Finding a crystal with a given minimum direct gap among crystals that contain potassium

The question here is which of 9 crystals that contain potassium has a minimum direct gap of 2.323 eV, within 0.300 eV. The minimum direct gap is calculated with PBE0@PBE in GPAW, one candidate at a time. The crystal structures were relaxed beforehand with a different method, r2SCAN. The following table lists the known mean atomic mass of each candidate.

```
candidate         structure  mean atomic mass (u)
KZnF3      cubic perovskite                    32
K4CdAs2                R-3m                    60
KNbSe3                  R3m                    74
K2SiF6                Fm-3m                    24
KInAg2F6              Fm-3m                    48
K2NbSbO6               Amm2                    39
K2PdBr4              P4/mmm                    72
CsK2P               Heusler                    61
KCl               CsCl type                    37
```

For crystals that contain potassium, earlier results suggest that a higher mean atomic mass usually comes with a smaller minimum direct gap, and the search follows this. Starting with K2SiF6, we obtain 10.689 eV. The value is too high, which points to a higher mean atomic mass. The next choice, K2PdBr4 at 72 u, yields 3.301 eV. The result lies above the target, so the search moves to a higher mean atomic mass. KNbSe3, at 74 u, gives 2.339 eV. This is the crystal we were looking for, and the search ends here.